### Which pressure yields the wanted lattice parameter a for Al10WMo (P312)

Runs with PBE in GPAW 26.7.0 search for the pressure that brings the lattice parameter a of Al10WMo (P312) to 4.818 Å, within 0.009 Å. The available settings are 0, 4, 8 and 16 GPa, and nothing in between can be run.

At 0 GPa, the first result is 4.915 Å. Because pressure usually shortens the lattice parameters, a value that is too high calls for a move toward 8 GPa. There the result is 4.817 Å. That meets the target: 8 GPa, with 4.817 Å, after two runs. Between the runs, exactly 4.818 Å would fall near 7.92 GPa.